# PbSb2O6 (R-3m): minimum direct gap against pressure

Question: at which pressure does the minimum direct gap of PbSb2O6 (R-3m) reach 3.064 eV, within 0.007 eV? Calculations with r2SCAN in VASP 6.6.1 answer it. Runs are possible only at 0, 1.5, 3 and 4.5 GPa.

First run at 0 GPa: 2.963 eV. The opening run took the outermost setting and fell short of the target. This leaves a single direction open. Moving to 1.5 GPa gives 3.010 eV. A straight line through the last two runs reaches the target at about 3.2 GPa. The nearest available setting, 3 GPa, gives 3.051 eV. The last step moved toward the target but fell short, so the next run is at 4.5 GPa, further on. It gives 3.086 eV. The results for 3 GPa and 4.5 GPa lie on either side of the target 3.064 eV, but neither is within tolerance. The closest is 3 GPa at 3.051 eV. A straight line between the two results reaches the target at about 3.6 GPa.